Target electron affinity within a set of films with (010) faces

We look for a crystal among 12 films with (010) faces with an electron affinity of 3.008 eV, to within 0.100 eV. Each run covers one candidate, with LDA in GPAW. Before these calculations, all structures had been relaxed with PBEsol.

Earlier calculations have already provided the band gap of every candidate:

```
candidate        crystal structure                    film  band gap (eV)
NaHO(010)                   P2_1/m                   6.7 Å           2.64
SiGeN2O(010)                    Cc                   5.6 Å           2.16
Cs2RbKS6(010)                   Cm                   7.6 Å           1.54
Al3InAs4(010)                   Cm                   4.1 Å           1.78
K3Se2Cl3O7(010)                  –  8 Å, Se at the surface           2.32
MgSnO2(010)                 P2_1/m                   7.0 Å           1.70
BiSI(010)                     Pnma                   8.3 Å           1.84
Ga5Sb4As(010)                   Cm                   8.5 Å           0.64
KClO3(010)                       –   8 Å, O at the surface           4.95
SrSnS3(010)                   Pnma                   7.7 Å           0.95
Al3SbAsP(010)                   Cm                   4.1 Å           1.75
SrF2(010)                     Pnma                   3.8 Å           6.92
```

Earlier results show that for films with (010) faces the band gap and the electron affinity mostly move in opposite directions: a larger band gap, a smaller electron affinity. The choice follows this rule.

Run 1, KClO3(010): 1.968 eV.

Since the value is too low, we pick NaHO(010), whose band gap is smaller at 2.64 eV. The result is 1.754 eV.

The result for NaHO(010) runs against the rule of thumb, showing that band gap is not the only factor. We continue. Since the value is too low, we pick Ga5Sb4As(010), whose band gap is smaller at 0.64 eV. The result is 4.040 eV.

The last two results, joined by a straight line, point to a band gap near 1.54 eV. Among those left, Cs2RbKS6(010) at 1.54 eV is closest, and it gives 3.017 eV.

This is the crystal that was looked for, and the search ends.